The question for Ga4SeS3 (P3m1) is at which biaxial strain in the (0001) plane its in-plane stress reaches 2.2 GPa, within 0.2 GPa. We answer it with PET-MAD-S 1.6+D3(BJ) calculations in UPET. The calculations can only be run at the following settings: -1.6, -0.8, +0.8 and +1.6 %.

At −0.8 %, the starting point, the result is −1.2 GPa. Our current result is too low. We know from physics that more stretching needs more tensile stress. This points to +1.6 % as the next setting, and the calculation gives 2.1 GPa. The result therefore meets the target of 2.2 GPa within the tolerance, and we end the search.